The question here is which of 13 single layers has an ionisation energy of 6.8 eV, within 0.1 eV. The ionisation energy is calculated for one candidate at a time with SCAN in GPAW. Before these calculations, all structures were relaxed with PBE.

Listed in the following table is the band gap of each candidate, as obtained in earlier calculations.

| candidate | band gap (eV) |
|---|---|
| InS | 2.0 |
| SnPbCl4 | 2.8 |
| SnPS3 | 1.8 |
| SnPbBr4 | 2.5 |
| SnPbI4 | 2.4 |
| ZrHf2SeS5 | 1.3 |
| Ge4Te3S | 0.9 |
| Hf2SnSeS5 | 1.1 |
| InTe | 1.6 |
| Ge4TeS3 | 1.3 |
| InSe | 1.7 |
| GeS | 2.0 |
| NbMoS4 | 0.1 |

Earlier results for single layers show that those with a larger band gap mostly have a higher ionisation energy. This guides the choice among the candidates.

The first candidate is InS, with an ionisation energy of 6.6 eV.

Too low a result points to a larger band gap, and SnPbI4, at 2.4 eV, is calculated next, yielding 6.3 eV.

The result for SnPbI4 moved away from the target, against the rule of thumb, so band gap is not all that counts. The search continues. To bring the value up, the next candidate is SnPbCl4, whose band gap is larger at 2.8 eV. The result is 7.1 eV.

A straight line through the last two results puts the target at a band gap of about 2.6 eV. Of the candidates left, SnPbBr4 comes nearest at 2.5 eV, and it gives 6.9 eV.

Since the result is close enough to the target of 6.8 eV, this is the crystal sought, found after four runs.